# Searching films that contain oxygen for a target electron affinity

Among 9 films that contain oxygen, we want the one that reaches an electron affinity of 5.4 eV, within 0.2 eV. We compute the electron affinity with PBEsol in SIESTA 5.4.2, one crystal after another. The geometry comes from another method: we relax each crystal structure with PBE before computing anything else. Earlier calculations tell us the band gap of all the candidates. Let us write them down.

```
candidate	crystal structure	film	band gap (eV)
KLaHf2O6(100)	Imm2	11.7 Å	3.62
TaNbO5(010)	Cm	9.6 Å	1.93
LuNbO4(001)	P2_1	5.3 Å	2.38
ScZnInO4(11-20)	R3m	3.4 Å	2.35
MgSiO3(11-20)	R3c	7.3 Å	3.46
SiO2(001)	P4_2/mnm	4.0 Å	1.74
Li2ZrO3(010)	C2/c	9.1 Å	2.98
Y2HfO5(001)	Cmcm	16.3 Å	3.60
AlGaWO6(100)	P-42_1m	6.9 Å	1.87
```

If we look at earlier results for films that contain oxygen, a larger band gap mostly comes with a smaller electron affinity. We choose the next candidate with that in mind.

We try TaNbO5(010) first and find 4.1 eV. Since we're below the target, we try SiO2(001), with its smaller band gap of 1.74 eV. It gives 5.4 eV. This crystal fits 5.4 eV, and the search ends here after two runs.